**Which of the crystals of space group C2/m has the required maximum zone-centre phonon frequency without LO shift**

Which of 11 crystals of space group C2/m has a maximum zone-centre phonon frequency without LO shift of 488.8 cm⁻¹, within 20.0 cm⁻¹? To answer this, we calculate the maximum zone-centre phonon frequency without LO shift of one candidate after another with MACE-MPA-0 in MACE.

Earlier work has established the mean nearest-neighbour distance of all candidates. The values are as follows.

```
candidate,mean nearest-neighbour distance (Å)
Na2LaLuS4,2.7871
CrW3Mo2N6,2.1323
Zr5WN6,2.2535
Ba2TiRuO6,2.1520
Cs2NaCuO2,2.2265
NbVNi6,2.5317
LaNbSn2O6,2.1129
CoNi2Pd,2.5185
Na7LiO4,2.1698
Co3Ni8Pt,2.4941
CaHfRu4Ge4,2.5455
```

Among crystals of space group C2/m, a larger mean nearest-neighbour distance has mostly gone together with a lower maximum zone-centre phonon frequency without LO shift in earlier results. We use this tendency to choose among the candidates. Starting with Cs2NaCuO2, we obtain 607.9 cm⁻¹. The result exceeds the target. We therefore turn to Co3Ni8Pt, whose mean nearest-neighbour distance is larger at 2.4941 Å, and obtain 275.6 cm⁻¹. The last two results suggest, on a straight line, a mean nearest-neighbour distance of about 2.3224 Å. We therefore calculate Zr5WN6, whose mean nearest-neighbour distance of 2.2535 Å is the closest remaining, and obtain 466.7 cm⁻¹. The closest result of the search was 466.7 cm⁻¹, obtained for Zr5WN6. It does not complete the exercise, however. The rule applied throughout, combined with the results so far, confines the wanted mean nearest-neighbour distance to the interval from 2.2265 Å to 2.2535 Å, and no untried candidate has a value there. After three runs, the search is ended without a crystal being found.